### Searching crystals that contain gallium for a chosen band gap

Which of 11 crystals that contain gallium has a band gap of 0.71 eV, within 0.04 eV? The band gap is calculated with vdW-DF-cx in SIESTA 5.4.2, one candidate at a time. The structures come from an earlier relaxation with PBEsol. For each candidate, the mean atomic mass is already available:

```
candidate     structure  mean atomic mass (u)
Ga2TeSe            Ima2                  86.5
AlGaIn2SbAs3       Pmm2                  84.1
AlGa2In3N6         P31m                  49.6
GaAuRe2          P4/mmm                 159.8
Al4GaIn7N12        P3m1                  47.9
Al2Ga3SbAs4         R3m                  68.5
Al3GaS6             R-3                  34.3
Ga2CoO4          spinel                  37.5
MnGa2O4          spinel                  36.9
Ga3AsPN              Cm                  54.8
Sr2GaSbO6        P4/mbm                  46.3
```

Previous results for crystals that contain gallium suggest a link: a higher mean atomic mass mostly comes with a smaller band gap. The choice of candidates follows this.

The first calculation, for MnGa2O4, gives 0.99 eV. Too high. The search moves to a higher mean atomic mass and takes Ga3AsPN (54.8 u). Its result is 0.00 eV. The last two results, on a straight line, point to a mean atomic mass of about 42.0 u. Among those left, Sr2GaSbO6 is closest with 46.3 u. Its result is 0.73 eV. This crystal is the one that was looked for, and the search ends after three runs.